### Adjusting the minimum direct gap of Ta3VO10 (Pm) by pressure

For Ta3VO10 (Pm), the task is to locate the pressure that gives a minimum direct gap of 1.92 eV, with a tolerance of 0.02 eV. The runs are done with PBEsol in Quantum ESPRESSO 7.5. The calculations can only be run at the following settings: 0, 5, 10, 15 and 20 GPa.

The first run, at 0 GPa, gives 1.59 eV. Since the first run, made at the end of the range, gave a value that was too low, every setting that could raise it lies on the same side. We take 10 GPa next and find 1.76 eV. A straight line through the last two runs reaches the target at about 19.4 GPa. The nearest setting available is 20 GPa, which gives 1.91 eV. With this value inside the tolerance, the search is complete after three runs.

For reference, the runs described in this section are gathered below, listed in the order in which they were performed.

```
pressure (GPa)  minimum direct gap (eV)
0                                  1.59
10                                 1.76
20                                 1.91
```